## Pressure needed to reach a target mean nearest-neighbour distance in BaSrZr2O6 (P4/mmm)

At which pressure does the mean nearest-neighbour distance of BaSrZr2O6 (P4/mmm) reach 2.2407 Å, within 0.0010 Å? This is answered here by calculations with r2SCAN in VASP 6.6.1. The data set covers the settings 0, 1.5, 3, 4.5 and 6 GPa and no others.

At 0 GPa, the starting point, the result is 2.2605 Å. The value so far is too high. Since pressure usually brings the atoms closer together, the next setting to try is 3 GPa, which gives 2.2473 Å. A linear estimate from the last two results puts the target near 4.5 GPa. We run the closest available setting, 4.5 GPa, and obtain 2.2411 Å. This meets the target within the tolerance, and the search stops after three runs.